Which of these 13 crystals that contain zinc reaches a minimum direct gap of 0.447 eV, to within 0.090 eV? To find out, we run r2SCAN+D4 calculations in the unnamed code, one crystal after another. The structures used here were relaxed beforehand with r2SCAN.

Each candidate's mean atomic mass is available from the outset and is listed below.

| candidate | mean atomic mass (u) |
|---|---|
| HgZnTe2 (R3m) | 130.29 |
| MgZn4O5 (C2/m) | 36.58 |
| ZnGaCuSe3 (Cm) | 72.59 |
| MgZn3Cd2O6 (P31m) | 45.10 |
| ZnGaAgSe3 (Cm) | 79.98 |
| MgZnO2 (P3m1) | 30.42 |
| Mg4Zn3O7 (R-3m) | 28.95 |
| ZnCd2S3 (C2) | 64.40 |
| ZnAlGaSe4 (I-4) | 68.28 |
| ZnS (R3m) | 48.72 |
| MgZn2Cd3O6 (P31m) | 49.02 |
| ZnS (P6_3mc) | 48.72 |
| MgZnSe2 (P3m1) | 61.91 |

Previous results for crystals that contain zinc show minimum direct gap mostly decreasing as mean atomic mass increases, so the candidates are chosen with that in mind. First up is MgZn2Cd3O6. The calculation gives a minimum direct gap of 0.768 eV. The result is above the target. Next is ZnCd2S3, whose mean atomic mass is higher at 64.40 u, and it comes out at 1.793 eV. The result for ZnCd2S3 moved away from the target, against the rule of thumb, so mean atomic mass is clearly not the only thing that matters. We need to come down, so we try ZnGaCuSe3, whose mean atomic mass of 72.59 u is higher. The calculation gives 0.436 eV. This crystal meets the target within the tolerance. The search took three runs in total.